I looked for a crystal among 10 crystals that contain indium with a maximum zone-centre phonon frequency without LO shift of 285.4 cm⁻¹, give or take 30.0 cm⁻¹. Each candidate was calculated in turn with PET-OMAD-S+D3(BJ) in UPET. Known mean atomic mass of the candidates:

| candidate | structure | mean atomic mass (u) |
|---|---|---|
| GaInSb2 | P3m1 | 107 |
| InB4As2N3 | Cm | 35 |
| Al4In3As4P3 | R3m | 60 |
| GaIn2Sb2As | Imm2 | 103 |
| AlInBN3 | Cm | 32 |
| In2SeS | R3m | 85 |
| YSc2InN4 | I-4m2 | 44 |
| YSc2InN4 | P4mm | 44 |
| Sc2GaIn2N5 | R3m | 46 |
| YSc2InN4 | C2/m | 44 |

In earlier results for crystals that contain indium, the maximum zone-centre phonon frequency without LO shift is mostly lower when the mean atomic mass is higher. This trend guides the choice.

1. The first candidate is InB4As2N3, and its maximum zone-centre phonon frequency without LO shift comes out as 1322.8 cm⁻¹.
2. To bring the value down I chose GaInSb2, with a higher mean atomic mass (107 u). It gives 212.3 cm⁻¹.
3. A straight line through the last two results puts the target at a mean atomic mass of about 102 u. The nearest candidate left is GaIn2Sb2As (103 u), and it gives 230.9 cm⁻¹.
4. Below the target, so I went to a lower mean atomic mass. In2SeS (85 u) gives 269.1 cm⁻¹.

This crystal is the match, and the search is finished after four runs.